**Picking one of the crystals that contain magnesium by its band gap**

The question here is which of 9 crystals that contain magnesium has a band gap of 0.9 eV, within 0.1 eV. The band gap is calculated with HSE06@PBE in GPAW, one candidate at a time. The crystal structures were relaxed beforehand with a different method, PBEsol.

Below, each candidate is listed with its mean atomic mass, which was known beforehand.

```
candidate          mean atomic mass (u)
MgZnIr4O8 (F-43m)                    70
MgZn3Te4 (P6_3mc)                    91
Mg8SeS7 (P3m1)                       31
RbYMg4Sb4 (P2/m)                     76
MgZn5Se6 (Pmm2)                      69
CaMg2SbAs (P3m1)                     57
MgPb2SeS2 (P-3m1)                    97
Li2MgC2O6 (R-3)                      14
MgZn3S4 (Pm)                         44
```

For crystals that contain magnesium, earlier results suggest that the mean atomic mass and the band gap mostly move in opposite directions: a higher mean atomic mass tends to mean a smaller band gap. I chose the candidates with this in mind.

The first calculation, for Mg8SeS7, gave 3.7 eV.

The value is too high, so the next choice was RbYMg4Sb4, whose mean atomic mass is higher at 76 u. It came out at 0.9 eV.

Since that is close enough to 0.9 eV, this crystal is the one the search was meant to find, and the search ends after two runs.